At which pressure does the mean nearest-neighbour distance of Si5Ge2 (Cm) come to 2.3400 Å, within 0.0010 Å? We find out with Tersoff in LAMMPS. We can run the calculation only at 0, 1, 2 and 3 GPa.

Run one uses 0 GPa and yields 2.3642 Å. Our current result is too high. Because pressure usually brings the atoms closer together, we choose 1 GPa next. That run gives 2.3560 Å. We draw a straight line through the last two results. It hits the target near 3.0 GPa. We run at 3 GPa, the closest setting, and get 2.3407 Å. This lies within the tolerance of the target, so the search ends.

Read the table from top to bottom to follow the runs as they happened.

```json
[
  {"pressure (GPa)": 0, "mean nearest-neighbour distance (Å)": 2.3642},
  {"pressure (GPa)": 1, "mean nearest-neighbour distance (Å)": 2.3560},
  {"pressure (GPa)": 3, "mean nearest-neighbour distance (Å)": 2.3407}
]
```